I am looking for the pressure at which the lattice parameter c of ZrGe2SnO6 (R3m) comes to 14.4373 Å (within 0.0400 Å), using PET-MAD-S 1.6 in UPET. My runs are restricted to 0, 3, 6 and 9 GPa.

I started at 0 GPa, which gives 14.6641 Å.
The value so far was too high. Since pressure usually shortens the lattice parameters, I moved to 3 GPa, on the side this points to, and obtained 14.4241 Å.
With that, the target of 14.4373 Å is met within the tolerance, after two runs in total.